Tuning the lattice parameter a of AlGa2AsN4 (P-4m2) by pressure

At which pressure does the lattice parameter a of AlGa2AsN4 (P-4m2) reach 3.204 Å, within 0.005 Å? Calculations with PBEsol in the unnamed code answer this. Runs are available only at 0, 3, 6, 9 and 12 GPa.

The search starts at 12 GPa, which gives 3.135 Å. It is known that pressure usually shortens the lattice parameters. The value so far being too low, 9 GPa was chosen next and gave 3.154 Å. By a straight line through the two latest values, the target lies at about 1.1 GPa. At 0 GPa, the nearest setting, the result is 3.215 Å. A linear estimate from the last two results puts the target near 1.6 GPa. The closest setting is 3 GPa, which gives 3.192 Å. The target of 3.204 Å falls between the results of the neighbouring settings 0 GPa and 3 GPa. No setting lies between them, and neither result is within the tolerance. 0 GPa gives the closest value, 3.215 Å. Linear interpolation estimates the crossing at about 1.4 GPa.